Among 10 sheets that contain sulfur, we search for one with an electron affinity of 3.98 eV within 0.05 eV, calculating each candidate separately with PBE+D3(BJ) in the unnamed plane-wave code. Values of band gap from earlier calculations are collected for all candidates in the following table.

| candidate | form | band gap (eV) |
|---|---|---|
| Ga2SeS | single layer | 2.22 |
| BiSbS2I2 | 2 layers | 1.54 |
| MoS2 | 2 layers | 1.19 |
| Hf2Se3S | 3 layers | 0.45 |
| Nb2SeS3Br4 | 3 layers | 1.17 |
| ZrHf2TiS8 | single layer | 0.63 |
| Hf3SeS5 | 2 layers | 0.87 |
| Sb2TeSeS | 3 layers | 0.52 |
| MgAu2SiS4 | single layer | 1.87 |
| InS | 3 layers | 1.79 |

The next candidate was chosen using a trend from earlier results for sheets that contain sulfur: a larger band gap mostly goes with a smaller electron affinity.

The first calculation, for MoS2, gives 4.22 eV. The result is above the target, so we choose a crystal with a larger band gap, namely BiSbS2I2 (1.54 eV). It gives 4.01 eV. This crystal meets the target within the tolerance, which ended the search after two runs.